# Search for a target Young's modulus among crystals of four elements

This section identifies which of 12 crystals of four elements has a Young's modulus of 270.34 GPa, within 6.00 GPa. The Young's modulus is calculated for one candidate at a time with MACE-MPA-0 in MACE 0.3.16.

Each candidate's mean nearest-neighbour distance has been determined in earlier calculations. The values are as follows.

| candidate | mean nearest-neighbour distance (Å) |
|---|---|
| La2Al4Ni3Ag3 (Amm2) | 2.635 |
| ZrVCo2Si2 (Pmn2_1) | 2.395 |
| NbCrSiC (P4/mmm) | 2.260 |
| Ni2Pd3PtSi3 (Amm2) | 2.378 |
| CoPtSiGe (Pmc2_1) | 2.329 |
| Ti2TaNbO8 (Pnc2) | 2.007 |
| La2NiSiO6 (P4/mmm) | 2.001 |
| NaZr2BiO6 (R3) | 2.138 |
| SrZrAl4Pd4 (P4mm) | 2.618 |
| InCuAgAu (Pmm2) | 2.838 |
| Mn2Rh2Pb3Sb (Pm) | 2.715 |
| Hg6TeSe3S2 (P3m1) | 2.680 |

For crystals of four elements, previous results show a lower Young's modulus in most cases where the mean nearest-neighbour distance is larger. This relation directs the search.

ZrVCo2Si2 is taken first and gives 211.26 GPa. This is too low, so a crystal with a smaller mean nearest-neighbour distance is taken next: NaZr2BiO6, whose mean nearest-neighbour distance is 2.138 Å. It gives 145.17 GPa. The calculation for NaZr2BiO6 contradicts the rule of thumb, moving the result away from the target. Other factors besides the mean nearest-neighbour distance play a role, and the search continues. As the result falls short of the target, the next candidate has a smaller mean nearest-neighbour distance. This is La2NiSiO6, at 2.001 Å, which gives 271.16 GPa. The result matches the target of 270.34 GPa within the tolerance, so this is the crystal that was looked for.